The goal is the strain along [010] under uniaxial stress that brings the uniaxial stress of Co3NiSi8 (C2/m) to 2.186 GPa, with a tolerance of 0.200 GPa. The runs use PET-OMAD-S in UPET 0.3.1. Our setup supports runs at -1, -0.5, +0.5 and +1 % only.

The first run, at −1 %, gives −2.253 GPa. The current result is too low, and more stretching needs more tensile stress. The next run therefore uses +0.5 % and yields 1.092 GPa.

A straight line through the last two runs reaches the target at about +0.99 %. The nearest available setting is +1 %, which gives 2.233 GPa. This value falls within the tolerance, and the search concludes.